Adjustment of pressure to reach a set density for NiCu3 (Cmmm)

For NiCu3 (Cmmm), the pressure giving a density of 9.560 g/cm³, to within 0.010 g/cm³, was sought through a series of calculations with AM05 in SIESTA. The runs were restricted to the following settings: 0, 1.5, 3, 4.5 and 6 GPa.

Starting at 0 GPa, the calculation returned 9.420 g/cm³. The result up to this point was too low. Because pressure raises the density, the setting was changed to 1.5 GPa. This gave 9.494 g/cm³. From the last two runs, a linear estimate placed the target at roughly 2.8 GPa. The nearest setting available was 3 GPa, which gave 9.561 g/cm³. The result lay within the tolerance around the target of 9.560 g/cm³, so no further run was made.